A target volume per atom and where to find it among crystals of three elements

The task is to find, among 10 crystals of three elements, one with a volume per atom of 13.33 Å³ (within 0.50 Å³). Candidates are calculated one by one using HSE06 in the unnamed code. The mean atomic mass of each candidate is known in advance and listed here.

<table>
<tr><th>candidate</th><th>structure</th><th>mean atomic mass (u)</th></tr>
<tr><td>ZrNiSi2</td><td>Pmn2_1</td><td>52</td></tr>
<tr><td>Sc3AlN4</td><td>P-43m</td><td>27</td></tr>
<tr><td>SrRhGe3</td><td>I4mm</td><td>82</td></tr>
<tr><td>AlAuS2</td><td>P3m1</td><td>72</td></tr>
<tr><td>InAuO2</td><td>P6_3/mmc</td><td>86</td></tr>
<tr><td>TaMo3N4</td><td>P-3m1</td><td>66</td></tr>
<tr><td>Ti3SnC</td><td>Pm-3m</td><td>55</td></tr>
<tr><td>W3Mo2C5</td><td>P-6m2</td><td>80</td></tr>
<tr><td>Pb7Se2S5</td><td>C2/m</td><td>126</td></tr>
<tr><td>AlInSe2</td><td>P4/mmm</td><td>75</td></tr>
</table>

Among crystals of three elements, a higher mean atomic mass has mostly gone with a larger volume per atom in earlier results. That guides the choice here.

The search opens with AlAuS2, whose volume per atom is 18.14 Å³. That is too high, so next is a crystal with a lower mean atomic mass. This is ZrNiSi2, at 52 u, and it gives 14.18 Å³. Since the result is too high, we turn to Sc3AlN4, which has a lower mean atomic mass (27 u). It gives 13.33 Å³. That fits the target of 13.33 Å³. The crystal is found after three runs.